### Screening crystals that contain aluminium for a target mean nearest-neighbour distance

The task is to find which of 12 crystals that contain aluminium has a mean nearest-neighbour distance of 2.439 Å, within 0.040 Å. The mean nearest-neighbour distance is calculated for one candidate at a time with revTPSS in VASP.

Each candidate's mean atomic mass is available in advance and appears in the table below.

| candidate | mean atomic mass (u) |
|---|---|
| GaAl3As4 (Pmm2) | 56.29 |
| AlIn4SbAs5P (Cm) | 84.47 |
| AlGaCu2O4 (P-3m1) | 35.97 |
| AlIn3N4 (P-43m) | 53.43 |
| GaAlSb2 (R3m) | 85.06 |
| AlIn2As3 (I-4m2) | 80.23 |
| Ti4Nb3Al9 (P4/mmm) | 44.56 |
| AlGaF6 (R-3) | 26.34 |
| TaAl (Cmmm) | 103.97 |
| AlAs (rock salt) | 50.95 |
| LaYAl2O6 (I-42m) | 37.78 |
| TiNbAl6 (P4/mmm) | 37.83 |

The choice of candidate follows a trend from earlier results for crystals that contain aluminium: where the mean atomic mass is higher, the mean nearest-neighbour distance is mostly larger as well.

The first candidate is AlGaF6, with a mean nearest-neighbour distance of 1.827 Å.

To raise the result, the search moves to a higher mean atomic mass, choosing GaAl3As4 (56.29 u). Its result is 2.460 Å.

That is within the tolerance, which ends the search with this crystal.